## Finding the right biaxial strain in the (0001) plane for a target band gap of Al2InN3 (P-3m1)

We want to find the biaxial strain in the (0001) plane at which Al2InN3 (P-3m1) has a band gap of 2.21 eV, to within 0.02 eV. The calculations use PBE in VASP 6.6.1. Keep in mind that the runs are limited to -2, -1, 0, +1 and +2 %.

We start at +2 % and get 2.07 eV.

We started at the edge of the range and landed too low. From here the search can only go one way, so we try +1 %. This gives 2.21 eV.

This is within the tolerance, and no further runs are needed.